## CuIrAs2I2 (P2_1/c): reaching a target lattice parameter b by varying the pressure

This entry searches for the pressure at which CuIrAs2I2 (P2_1/c) has a lattice parameter b of 6.1588 Å, within 0.0050 Å. All runs use LDA in SIESTA. Runs are available only at 0, 2, 4 and 8 GPa.

Run 1 at 0 GPa gives 6.2646 Å. So far the value is too high. The search moves to 2 GPa because pressure usually shortens the lattice parameters. Result: 6.2361 Å. A straight line through the two latest runs meets the target at about 7.4 GPa. At 8 GPa, the nearest setting, the run gives 6.1556 Å. Result: 8 GPa, with 6.1556 Å. This meets the target.